Candidates from crystals of space group P4mm with a prescribed minimum direct gap

Which of 15 crystals of space group P4mm has a minimum direct gap of 0.545 eV within 0.070 eV? To answer this, candidates were calculated one after another using rev-vdW-DF2 as implemented in Quantum ESPRESSO. Earlier calculations provide the mean nearest-neighbour distance for every candidate. These values are collected in the following table.

| candidate | mean nearest-neighbour distance (Å) |
|---|---|
| LiPO2 | 1.845 |
| LiSbO2 | 2.000 |
| Mg2CdPbO4 | 2.104 |
| PbSnS2 | 2.777 |
| PbZrO3 | 2.147 |
| LiBiO2 | 2.058 |
| GeSnS2 | 2.608 |
| PbTiO3 | 2.004 |
| MgSn5O6 | 2.179 |
| MgSnS2 | 2.553 |
| CdSn5O6 | 2.232 |
| ZnSn2O3 | 2.128 |
| SnPbSe2 | 2.918 |
| LiAsO2 | 1.931 |
| SnPbO3 | 2.151 |

Earlier results for crystals of space group P4mm show that those with a larger mean nearest-neighbour distance mostly have a smaller minimum direct gap, and this trend was used to guide the choice of candidates.

Starting with PbSnS2, the calculated minimum direct gap is 0.712 eV.

Since the result is too high, a candidate with a larger mean nearest-neighbour distance was selected, namely SnPbSe2 (2.918 Å), which gives 0.528 eV.

This crystal meets the requirement, and no further candidates were examined.